## In search of the right biaxial strain in the (001) plane: the mean nearest-neighbour distance of Zn2Si (antifluorite)

For Zn2Si (antifluorite), I searched for the biaxial strain in the (001) plane that sets its mean nearest-neighbour distance to 2.5544 Å, within 0.0020 Å, using PET-MAD-S 1.6 in UPET. Only the following settings could be computed: -2, -1, 0, +1 and +2 %.

At 0 %, the result is 2.5432 Å. So far the value was too low. It is well established that stretching a crystal usually moves its atoms apart, so the next setting to try was +2 %, and it gave 2.5579 Å. 0 % and +2 % lie on either side of the target, so +1 % is the natural next step. It gives 2.5495 Å. No available setting meets the target of 2.5544 Å within the tolerance. It sits between the results for +1 % and +2 %, which are neighbours, and the nearer one is +2 % at 2.5579 Å. Interpolating linearly between the two puts the target at about +1.6 %.